Finding the biaxial strain in the (0001) plane that gives Ba2TeS (R-3m) the wanted minimum direct gap

For Ba2TeS (R-3m), the task is to tune the biaxial strain in the (0001) plane until the minimum direct gap is 1.93 eV to within 0.01 eV. The calculations were done with WC in PySCF. Structural relaxation was done separately, with r2SCAN, before any of these values were calculated. Runs are limited to -1.5, -0.75, 0, +0.75 and +1.5 %, and no other settings are available.

The first setting tried is 0 %, which gives 1.88 eV. That falls short of the target. To find the direction, the second run is at +0.75 %, giving 1.93 eV. That sits within the tolerance of the target, so no further runs are needed. Total: two runs.